## Searching among crystals that contain zinc for a given formation energy

Which of 12 crystals that contain zinc has a formation energy of -2.3326 eV/atom, give or take 0.0800 eV/atom? To answer this, we calculate the formation energy of one candidate after another, using PBE in Quantum ESPRESSO. The table below lists the mean nearest-neighbour distance of every candidate, taken from earlier calculations.

| candidate | structure | mean nearest-neighbour distance (Å) |
|---|---|---|
| ZnSiN2 | R3m | 1.79 |
| MgZnSi2O6 | Cm | 1.77 |
| Zn5TeS4 | I-4m2 | 2.40 |
| ZnSnO3 | R32 | 2.05 |
| La4Zn8AsP3C4 | I4mm | 2.29 |
| SrLaZnSbO6 | F-43m | 2.16 |
| Zn3Cu | P6_3/mmc | 2.63 |
| Mg3Zn5O8 | Pm | 1.99 |
| ZnCo | P6/mmm | 2.47 |
| ZnNi2PdSb4 | P2/m | 2.64 |
| Zn3PbTe4 | P3m1 | 2.73 |
| Mg3Zn2CdS6 | P3m1 | 2.42 |

For crystals that contain zinc, earlier results suggest that a larger mean nearest-neighbour distance mostly goes with a higher formation energy. This trend helps us decide which candidate to try next.

The calculation for Mg3Zn2CdS6, our first candidate, yields -1.0759 eV/atom.

Because the value is above the target, we look for a smaller mean nearest-neighbour distance and take Mg3Zn5O8 (1.99 Å). Its result is -1.8536 eV/atom.

Since we are above the target, the next candidate should have a smaller mean nearest-neighbour distance. We choose ZnSiN2, whose mean nearest-neighbour distance is 1.79 Å, and get -0.4634 eV/atom.

Contrary to the rule of thumb, ZnSiN2 takes us further from the target. Clearly the mean nearest-neighbour distance does not decide everything, and the search goes on. Because the value is above the target, we look for a smaller mean nearest-neighbour distance and take MgZnSi2O6 (1.77 Å). Its result is -2.2964 eV/atom.

This is the crystal we wanted, found after four runs.